**Finding the pressure that gives BN (wurtzite) a chosen elastic constant C44**

The question here is which pressure sets the elastic constant C44 of BN (wurtzite) to 312.83 GPa, within 0.40 GPa, and we answer it with PET-OMAD-S calculations in UPET. The available settings are 0, 4, 8 and 16 GPa, and no others.

We start at 16 GPa and obtain 321.54 GPa. A first result above the target at the outermost setting leaves only one direction open. The search therefore turns to 4 GPa and finds 317.21 GPa. The direction is right, but the step is too short. At 0 GPa, further along, the result is 312.74 GPa. At 0 GPa we reach 312.74 GPa, close enough to 312.83 GPa, so the search stops after three runs.